## The in-plane stress of GaN (wurtzite) as a function of biaxial strain in the (0001) plane: locating the target

This part of the work searches over biaxial strain in the (0001) plane for GaN (wurtzite) until its in-plane stress matches 4.042 GPa to within 0.800 GPa, using Stillinger-Weber calculations in LAMMPS. We can carry out the calculations at -2, -1, +1 and +2 %, and at no other settings.

We started at -1 % and got -4.169 GPa. So far the result is too low. Since more stretching needs more tensile stress, we moved to +1 % next, and that gave 4.037 GPa. The target is reached at +1 %, with a result of 4.037 GPa. In all, the search needed two runs.